The question is which pressure gives ZrTa3Si4 (Pmm2) a density of 10.08 g/cm³, to within 0.02 g/cm³, and it is answered by PBEsol calculations in VASP 6.6.1. Calculations are available only at 0, 1.5, 4.5 and 6 GPa, so the answer has to be chosen from among these settings.

The search opens with a run at 0 GPa, which gives 9.60 g/cm³. As the value we have is too low, we use the fact that pressure raises the density to decide where to go next. This points to 1.5 GPa, for which the calculation gives 9.68 g/cm³. This moved towards the target but fell short, so we go further, to 4.5 GPa, and obtain 9.99 g/cm³. On a straight line through the last two points, the target lies at about 5.4 GPa. The closest setting we can use is 6 GPa, and there the result is 10.07 g/cm³. That is close enough to the target, and the search is complete after four runs.